Which of 10 crystals that contain phosphorus has a volume per atom of 12.799 Å³, within a tolerance of 0.600 Å³? To answer this, the volume per atom is computed for each candidate in turn with LDA in CP2K.

The following table lists the candidates together with their mean atomic mass, which is already known.

<table>
<tr><th>candidate</th><th>mean atomic mass (u)</th></tr>
<tr><td>B2PN (C2/m)</td><td>17</td></tr>
<tr><td>YInP2 (P4/mmm)</td><td>66</td></tr>
<tr><td>Ga2Sb2As3P (R3m)</td><td>80</td></tr>
<tr><td>In4Sb3P (Pmm2)</td><td>107</td></tr>
<tr><td>B2PN (P-3m1)</td><td>17</td></tr>
<tr><td>AlB3P2N2 (P-6m2)</td><td>19</td></tr>
<tr><td>Al3InAsP3 (R3m)</td><td>45</td></tr>
<tr><td>Ga6AsP2N3 (P3m1)</td><td>50</td></tr>
<tr><td>Al6AsP5 (Cm)</td><td>33</td></tr>
<tr><td>CdAsP (I2_12_12_1)</td><td>73</td></tr>
</table>

For crystals that contain phosphorus, the mean atomic mass and the volume per atom have been found to rise together in most cases, which informs the selection of the next candidate.

The initial candidate, CdAsP, gives a value of 22.620 Å³. Because this value is above the target, the next calculation concerns Al6AsP5, whose mean atomic mass is lower, at 33 u. It returns 20.367 Å³. Since the value exceeds the target, the search turns to a crystal with a lower mean atomic mass, namely B2PN (C2/m) (17 u). The result is 11.904 Å³. The last two results, taken along a straight line, suggest a mean atomic mass near 19 u. Among those not yet calculated, AlB3P2N2 comes closest at 19 u. Its result is 12.762 Å³. The result matches the target of 12.799 Å³, so this crystal is the one sought, found after four runs.